## Searching among crystals of three elements for a given density

This section searches 10 crystals of three elements for a crystal with a density of 2.737 g/cm³, to within 0.200 g/cm³. Each candidate in turn is calculated in CP2K 2026.2 with LDA. As a guide, the known mean atomic mass of each candidate is collected in the table that follows.

```
candidate         mean atomic mass (u)
Al5GaP6 (P3m1)                    32.5
Sn3PbSe4 (Pm-3m)                 109.9
Ni4Si3Ge (Amm2)                   49.0
InAgO2 (P4/mmm)                   63.7
KTlBr2 (P-3m1)                   100.8
HgSiF6 (P4/mmm)                   42.8
CdSiAs2 (Aem2)                    72.6
CrSBr (Pmmn)                      54.7
Al7As5P2 (R3m)                    44.7
MgZnS2 (P-4m2)                    38.5
```

In the search that follows, one guide is the trend seen earlier for crystals of three elements: where the mean atomic mass is higher, the density is mostly higher as well.

The search starts with KTlBr2. Its density is 5.002 g/cm³. This is too high, so a crystal with a lower mean atomic mass comes next: InAgO2, with 63.7 u. It gives 7.652 g/cm³. The step to InAgO2 did not bring the value closer to the target, despite the rule of thumb. Evidently the mean atomic mass is not the only factor, and the search proceeds. With the last value too high, Al5GaP6 is taken next, as its mean atomic mass (32.5 u) is lower. The calculation yields 2.708 g/cm³. Here the target of 2.737 g/cm³ is met, and the crystal in question has been found after three runs.